### Minimum optical phonon frequency of MgZnO2 (R3m) as a function of biaxial strain in the (0001) plane

Calculations with PBEsol in VASP are used to find the biaxial strain in the (0001) plane at which MgZnO2 (R3m) has a minimum optical phonon frequency of 111.40 cm⁻¹, within 0.70 cm⁻¹. Only the settings -2, -1, 0, +1 and +2 % are available for runs.

At +2 %, a value of 121.09 cm⁻¹ is obtained in the first run.

+1 % was chosen next and gave 119.36 cm⁻¹. It was selected because the first run, made at an extreme setting, gave a value that was too high, which leaves only the settings on one side.

The direction of the last step was correct, though not sufficient. At 0 %, further along, 115.93 cm⁻¹ is obtained.

A linear estimate from the last two runs places the target at about -1.3 %. The run is made at -1 %, the nearest available setting, and gives 111.70 cm⁻¹.

The target of 111.40 cm⁻¹ is thereby met within the tolerance. No further runs are needed.